# GaAlAs2 (P-4m2): adjusting biaxial strain in the (110) plane to reach a given isotopically pure lattice thermal conductivity at 300 K

The aim is to find the biaxial strain in the (110) plane at which GaAlAs2 (P-4m2) has an isotopically pure lattice thermal conductivity at 300 K of 39.2 W/(m K) to within 0.2 W/(m K), using PET-MAD-S 1.6 in UPET. Calculations can only be run at the following settings: -1.2, 0, +1.2 and +2.4 %.

At +1.2 % the result is 40.5 W/(m K). Too high, but a single run gives no direction, so we added a run at +2.4 %. It gives 39.2 W/(m K). That falls within the tolerance, which ends the search after two runs.